**Solving for strain along [100] under uniaxial stress: the volume per atom of AlInAs2 (P-4m2)**

For AlInAs2 (P-4m2), we search for the strain along [100] under uniaxial stress at which the volume per atom equals 25.28 Å³ within 0.02 Å³. All runs use r2SCAN in VASP. Only -1.6, -0.8, 0, +0.8 and +1.6 % are available as settings for the runs.

We start at 0 % and obtain 25.48 Å³. We know that stretching a crystal usually gives it more volume. With the current value too high, this points to -0.8 %, which yields 25.38 Å³. The linear estimate from the last two runs points to about -1.60 %. We run at -1.6 %, the closest available setting, and obtain 25.28 Å³. That is close enough to the target 25.28 Å³, and the search ends. It takes three runs in total.